The question was at which strain along [11-20] under uniaxial stress the transverse strain of Zr2HfN3 (P-3m1) would reach 0.8 %, within 0.1 %. Calculations with PET-OMAD-S in UPET were used to answer it. Calculations could be performed at -2.4, -1.2, +1.2 and +2.4 %, and at these settings alone.

The first run, at +2.4 %, gave −0.7 %. So far the result had been too low. It is known that a crystal that is stretched in one direction usually shrinks across it. The search therefore moved to −1.2 %, and this gave 0.4 %.

A straight line through the two most recent runs met the target at roughly −2.5 %. Since −2.4 % was the nearest available setting, it was taken next. It gave 0.7 %. This lay within the tolerance of the target, and the search ended there after three runs.